# In2Ge2O7 (C2/m): finding the biaxial strain in the (100) plane that gives the wanted volume per atom

Goal for In2Ge2O7 (C2/m): find the biaxial strain in the (100) plane that gives a volume per atom of 12.762 Å³, to within 0.030 Å³. Runs are done in SIESTA at the vdW-DF-cx level. Calculations are limited to -3.6, -2.4, -1.2 and 0 %.

Beginning with 0 %, the value comes out at 13.276 Å³. Stretching a crystal usually gives it more volume. With the value too high, that points to −2.4 % as the next setting. Result: 12.940 Å³. The last two runs, joined by a straight line, put the target near −3.7 %. Next is −3.6 %, the nearest available, with 12.758 Å³. Close enough to 12.762 Å³. Stopped after three runs.

In the order they were carried out, the runs were as follows.

| strain (%) | volume per atom (Å³) |
|---|---|
| 0 | 13.276 |
| −2.4 | 12.940 |
| −3.6 | 12.758 |